## Which value of the biaxial strain in the (0001) plane gives BN (P6_3/mmc) the required mean nearest-neighbour distance

In this exercise we ask at which biaxial strain in the (0001) plane the mean nearest-neighbour distance of BN (P6_3/mmc) reaches 1.459 Å, within 0.003 Å. We answer it with LDA calculations in SIESTA 5.4.2. Only the settings -2, -1, 0, +1 and +2 % are open to us, so we work with these.

At -2 %, the first calculation gives 1.417 Å.

The current value is too low, and stretching a crystal usually moves its atoms apart. Both together point to -1 % as the next setting. Running it gives 1.431 Å.

From the last two results, a straight line suggests about +1.0 %. So we try +1 %, the nearest available setting. The result is 1.460 Å.

We are within the tolerance now, and the search stops.